The question in this part is which of 15 crystals of three elements has a maximum zone-centre phonon frequency without LO shift of 326.4 cm⁻¹, within 20.0 cm⁻¹, where the maximum zone-centre phonon frequency without LO shift is calculated for one candidate at a time with PET-OMat-S in UPET 0.3.1.

The table below lists the known mean atomic mass of all the candidates.

| candidate | structure | mean atomic mass (u) |
|---|---|---|
| Ga2Ge2Te5 | Cm | 103 |
| AlBSb2 | P3m1 | 70 |
| Si2Sn3Pb3 | Pmm2 | 129 |
| Ni2SiGe | Pm | 55 |
| ZrHf2C3 | I4/mmm | 81 |
| Al6PN5 | P3m1 | 22 |
| Al2Ga3As5 | R3m | 64 |
| ZrTi4N5 | R-3m | 35 |
| Mn2Fe3Co7 | Fmmm | 57 |
| Ru2SiGe3 | P3m1 | 75 |
| SiGeSn2 | Cm | 85 |
| YHf2V | Pmm2 | 124 |
| Fe4Co3Ni | Im-3m | 57 |
| CoNiPd2 | P3m1 | 83 |
| Sn2Pb3S7 | I4/mmm | 90 |

Earlier results for crystals of three elements show that those with a higher mean atomic mass mostly have a lower maximum zone-centre phonon frequency without LO shift, and this trend was used to guide the choice of candidates.

1. Starting with Si2Sn3Pb3, the maximum zone-centre phonon frequency without LO shift comes out as 297.7 cm⁻¹.
2. This is too low, so the next candidate should have a lower mean atomic mass: YHf2V, with a mean atomic mass of 124 u, which gives 160.0 cm⁻¹.
3. Contrary to the rule of thumb, the result for YHf2V went away from the target, showing that the mean atomic mass is not all that counts, and so the search carries on. Because the last result is too low, Sn2Pb3S7 was taken next, as its mean atomic mass of 90 u is lower, and the calculation gives 337.2 cm⁻¹.

As this falls within the allowed deviation from 326.4 cm⁻¹, this crystal is the one that was sought, and the search stopped here.